# Which of the crystals that contain sodium has the wanted band gap

Which of 9 crystals that contain sodium has a band gap of 4.657 eV, within 0.100 eV? We calculated the band gap one candidate at a time with PBEsol0 in VASP 6.6.1. The crystal structures had been relaxed beforehand with PBEsol. For each candidate the mean atomic mass was known beforehand, as the table shows.

| candidate | structure | mean atomic mass (u) |
|---|---|---|
| KNaSe | P4/nmm | 47 |
| NaLiTa2S6 | R32 | 58 |
| NaLiSe | P4/nmm | 36 |
| NaLiGe4N6 | Cm | 34 |
| Na2HgSnSe3S | Cm | 79 |
| Na2Pd3Se4 | Fddd | 76 |
| NaLa3Au2O6 | C2/m | 77 |
| NaMgAs | P4/nmm | 41 |
| Na2AlCoO4 | C2/m | 24 |

In earlier results for crystals that contain sodium, the band gap was mostly smaller where the mean atomic mass was higher. The search uses this as a guide.

A first calculation for Na2AlCoO4 yields a band gap of 5.104 eV. Since the result is too high, we chose NaLiSe, whose mean atomic mass is higher at 36 u, and obtained 4.101 eV. The last two results, taken on a straight line, call for a mean atomic mass near 29 u, and the best match remaining, NaLiGe4N6 with 34 u, gives 4.700 eV. With this the target of 4.657 eV is met within the tolerance, and this crystal is the answer.